**Search over biaxial strain in the (001) plane for a chosen volume per atom of LuAl6Cu6 (Immm)**

Aim of these runs: find the biaxial strain in the (001) plane at which the volume per atom of LuAl6Cu6 (Immm) comes to 14.620 Å³ within 0.030 Å³. Method: PET-OMat-S, program: UPET. My calculations are restricted to -1.6, -0.8, 0, +0.8 and +1.6 %, so the answer has to come from those runs.

At 0 % the first run gives 14.393 Å³. The value so far is too low. Since stretching a crystal usually gives it more volume, I moved to +0.8 %, which gives 14.559 Å³.

Closer, but not there yet. I go on to +1.6 %, which gives 14.728 Å³. No setting reaches 14.620 Å³ within the tolerance. The neighbouring settings +0.8 % and +1.6 % give results on either side of it, but neither is close enough. The closest is +0.8 %, at 14.559 Å³. A straight line between the two results reaches 14.620 Å³ at about +1.09 %.